**A screen of crystals of space group P3m1 that contain nitrogen by elastic constant C33**

This part of the data set asks which of 9 crystals of space group P3m1 that contain nitrogen has an elastic constant C33 of 108.66 GPa, within 20.00 GPa. The elastic constant C33 is calculated for one candidate at a time with PET-MAD-S 1.6 in UPET 0.3.1.

The following table collects the formation energy of the candidates, as found in earlier calculations.

```
candidate   formation energy (eV/atom)
GaIn2Sb2N                       0.0952
AlInSbN                        -0.1071
Ta2Nb2CN3                      -1.0273
Zr3Mo3C2N4                     -0.7688
GaBSbN                          0.0435
YScAlN3                        -1.7416
YScGaN3                        -1.3973
YScInN3                        -1.3710
HfCuN2                         -0.8176
```

Among crystals of space group P3m1 that contain nitrogen, earlier results suggest that the elastic constant C33 mostly falls as the formation energy rises. The search uses this to choose the next candidate.

The first candidate is YScInN3, and its elastic constant C33 comes out as 351.91 GPa. That is above the target. The next candidate therefore has a higher formation energy: AlInSbN, at -0.1071 eV/atom, which gives 146.28 GPa. The last result is too high, so a crystal with a higher formation energy is next: GaBSbN, whose formation energy is 0.0435 eV/atom. It gives 230.97 GPa. With GaBSbN, the result went the wrong way. This shows that the formation energy is not the only factor, and the search continues from here. To bring the result down, the search picks a crystal with a higher formation energy: GaIn2Sb2N (0.0952 eV/atom). It gives 111.97 GPa. It matches the target of 108.66 GPa, so the search ends here.